From a pool of 9 crystals that contain magnesium, one candidate at a time is calculated with MACE-MPA-0 in MACE, with the goal of finding a bulk modulus of 217 GPa to within 5 GPa.

The formation energy of each candidate, known from earlier calculations, is listed below.

| candidate | structure | formation energy (eV/atom) |
|---|---|---|
| MgSiO3 | R3c | -2.732 |
| MgZnS2 | R3m | -1.102 |
| CaMgHfGe2 | Cmmm | -0.471 |
| MgSnO3 | cubic perovskite | -1.624 |
| Mg4ZnCdAs4 | Pm | -0.444 |
| MgCd3HgTe5 | Imm2 | -0.510 |
| MgCd4O5 | R3m | -1.430 |
| Mg2ZnCd3O6 | C2/m | -1.716 |
| MgCO3 | R-3c | -2.219 |

Among crystals that contain magnesium, previous calculations show that a higher formation energy generally accompanies a lower bulk modulus. The selection is informed by this correlation. The first candidate, MgCd4O5, gives a bulk modulus of 92 GPa. Since the result lies below the target, the next candidate should have a lower formation energy. The choice is MgSiO3 (-2.732 eV/atom), giving 216 GPa. This crystal therefore meets the criterion of 217 GPa, and the search concludes after two runs.